This record asks which of 12 crystals that contain nitrogen has a density of 9.00 g/cm³, to within 0.30 g/cm³. The density is calculated for one candidate at a time with PBEsol in VASP 6.6.1. For reference, the mean atomic mass of every candidate is given below.

| candidate | structure | mean atomic mass (u) |
|---|---|---|
| Sc3Te3N | P-62m | 76.0 |
| ZrHfCN | P2_1/m | 73.9 |
| Y2ScAlN4 | P-42m | 38.2 |
| ZrNbMo2N4 | Cmmm | 54.0 |
| Cu3AgN | Pm-3m | 62.5 |
| TiMo3N4 | P-6m2 | 49.0 |
| Hf2TiVN4 | P4mm | 64.0 |
| SrMg2N2 | P-3m1 | 32.8 |
| Zr5HfCN5 | P3m1 | 59.7 |
| Al3InN4 | P-43m | 31.5 |
| HfNF | half-Heusler | 70.5 |
| Hf2TiN2O | I4/mmm | 74.8 |

For crystals that contain nitrogen, earlier results link a higher mean atomic mass to a higher density in most cases, so candidates were chosen with this in mind.

First candidate: SrMg2N2, 3.83 g/cm³. To bring the value up, a candidate with a higher mean atomic mass is needed. Hf2TiVN4, whose mean atomic mass is 64.0 u, gives 10.31 g/cm³. Draw a straight line through the last two results. It reaches the target near a mean atomic mass of 57.7 u. The closest remaining candidate is Zr5HfCN5 (59.7 u), and it gives 8.34 g/cm³. Taking the last two results as points on a straight line places the target at a mean atomic mass near 61.1 u. With 62.5 u, Cu3AgN is the nearest remaining candidate. It gives 8.84 g/cm³. The result lies within the tolerance, which makes this the crystal being looked for.